Using HSE06 in VASP, I calculate the band gap of one candidate at a time, looking among 14 crystals of two elements for a value of 3.6 eV within 0.3 eV. Structures had been relaxed with PBEsol prior to these runs.

Below, I list the known mean atomic mass of every candidate.

| candidate | structure | mean atomic mass (u) |
|---|---|---|
| In2O | Pn-3m | 81.88 |
| NbN | wurtzite | 53.46 |
| Nb2S5 | C2/m | 49.44 |
| NiTe | NiAs type | 93.15 |
| YbH2 | Pnma | 58.36 |
| Si3N4 | Fd-3m | 20.04 |
| NaCl | rock salt | 29.22 |
| RuGe | CsCl type | 86.85 |
| BP | wurtzite | 20.89 |
| Si3N4 | P6_3/m | 20.04 |
| SiSn | zinc blende | 73.40 |
| GeO2 | P4_2/mnm | 34.88 |
| Li2O | antifluorite | 9.96 |
| AgAu | R-3m | 152.42 |

Among crystals of two elements, a higher mean atomic mass has mostly gone with a smaller band gap in earlier results. This guides which candidate I try next. Starting with Li2O, I obtain 6.6 eV. Too high. I pick NbN, with a higher mean atomic mass of 53.46 u, and get 0.0 eV. From a straight line through the two latest results, the target lies near a mean atomic mass of 29.73 u. NaCl, with 29.22 u, is closest and gives 6.6 eV. A straight line through the last two results puts the target at a mean atomic mass of about 40.24 u. Of those left, GeO2 comes nearest (34.88 u), and it gives 3.6 eV. It matches the target of 3.6 eV, and I stop after four runs.